### Mean nearest-neighbour distance as a selection criterion for crystals that contain zirconium

Which of 13 crystals that contain zirconium has a mean nearest-neighbour distance of 2.513 Å, within 0.020 Å? The mean nearest-neighbour distance is calculated for one candidate at a time with MACE-MPA-0 in MACE 0.3.16. Each candidate's mean atomic mass, known beforehand, is given in the table below.

| candidate | structure | mean atomic mass (u) |
|---|---|---|
| ZrNi3 | Cu3Au type | 66.83 |
| ZrRu2N3 | Immm | 55.90 |
| ZrCuSiP | P4/nmm | 53.46 |
| BaZrNbPbO6 | F-43m | 62.47 |
| Zr2HfVO8 | Pmm2 | 44.99 |
| BaZrAl4Au4 | P4mm | 112.44 |
| Ba3Zr2HfO9 | P-3m1 | 61.13 |
| ZrNbC2 | P-3m1 | 52.04 |
| ZrHfCuP | P2_1/m | 91.06 |
| Zr4TiO10 | I4/mmm | 38.18 |
| Zr2Ta2PC2N | P4/mmm | 76.67 |
| BaZrGa2O6 | R32 | 46.40 |
| MgZrO3 | Cmcm | 32.71 |

Among crystals that contain zirconium, a higher mean atomic mass has mostly gone with a larger mean nearest-neighbour distance in earlier results, and the choice is guided by this. The first calculation, for BaZrAl4Au4, yields 2.695 Å. The value lies above the target, so Zr2Ta2PC2N, whose mean atomic mass of 76.67 u is lower, is calculated next, giving 2.254 Å. Linear estimation from the last two results points to a mean atomic mass near 97.68 u. ZrHfCuP, whose mean atomic mass is 91.06 u, is the closest left, and it gives 2.517 Å. With the target of 2.513 Å met within the tolerance, the search ends here, after three runs, with this crystal.